At what biaxial strain in the (0001) plane does the density of Ga2Ge2Te5 (P-3m1) come to 6.30 g/cm³, within 0.01 g/cm³? To find out, we ran r2SCAN+rVV10 calculations in VASP at several settings. The calculations can only be carried out at -1, -0.5, 0, +0.5 and +1 %, so the answer has to come from among these settings.

The search begins at 0 %, where the value is 6.33 g/cm³.

Our current value is too high. Physics points the way here: stretching a crystal usually lowers its density. Following that, we moved to +0.5 % and obtained 6.30 g/cm³. This meets the tolerance, and the search is finished.